This memo records a search among 10 crystals of space group I-4m2 for a formation energy of -2.96 eV/atom within 0.10 eV/atom, calculating one candidate at a time with LDA in VASP 6.6.1.

The mean atomic mass of each candidate is already known and is listed below.

<table>
<tr><th>candidate</th><th>mean atomic mass (u)</th></tr>
<tr><td>GeBiSbSe4</td><td>102.75</td></tr>
<tr><td>RbGaF4</td><td>38.53</td></tr>
<tr><td>GeBiSbS4</td><td>75.94</td></tr>
<tr><td>ScNbSiGeO8</td><td>30.55</td></tr>
<tr><td>GaIn2As3</td><td>87.35</td></tr>
<tr><td>HfSiO4</td><td>45.10</td></tr>
<tr><td>GaIn2Sb3</td><td>110.77</td></tr>
<tr><td>Hg3SeS2</td><td>124.14</td></tr>
<tr><td>Si2Ge3C</td><td>47.68</td></tr>
<tr><td>GeBiSbTe4</td><td>130.54</td></tr>
</table>

The choice of candidate follows a trend seen in earlier results for crystals of space group I-4m2. There, a higher mean atomic mass mostly comes with a higher formation energy.

The first candidate is RbGaF4, with a formation energy of -2.84 eV/atom. The result is above the target, so the next candidate has a lower mean atomic mass: ScNbSiGeO8, at 30.55 u. It gives -3.01 eV/atom. This crystal meets the target of -2.96 eV/atom within tolerance. The search ends after two runs.